## Finding the strain along [110] under uniaxial stress that gives CaF2 (fluorite) the wanted uniaxial stress

In this exercise, the strain along [110] under uniaxial stress is varied until the uniaxial stress of CaF2 (fluorite) lies within 0.2 GPa of −1.9 GPa. The uniaxial stress is calculated with PBEsol in the unnamed code. Keep in mind that calculations are possible at -2, -1, +1 and +2 % only.

At +1 %, the first run gives 1.0 GPa.

So far the result is too high, and it is known that more stretching needs more tensile stress. The search therefore continues with −2 % and obtains −2.0 GPa.

The target of −1.9 GPa is now met within the tolerance, and the search is complete.

Exactly −1.9 GPa corresponds, by interpolation between the runs, to about −1.90 %.